Zr2NiP (P2_1/m): volume per atom as controlled by biaxial strain in the (001) plane

Using MACE-MPA-0 in MACE, the biaxial strain in the (001) plane was adjusted from run to run to bring the volume per atom of Zr2NiP (P2_1/m) to 16.90 Å³, within 0.02 Å³. The available settings are limited to 0, +0.8, +1.6 and +2.4 %.

A first calculation at 0 % returns 16.62 Å³. The value so far is too low. Since stretching a crystal usually gives it more volume, the next run used +1.6 %, which gave 16.91 Å³.

As this is close enough to the target of 16.90 Å³, no further runs were needed. An interpolation between the calculated points places exactly 16.90 Å³ at about +1.545 %.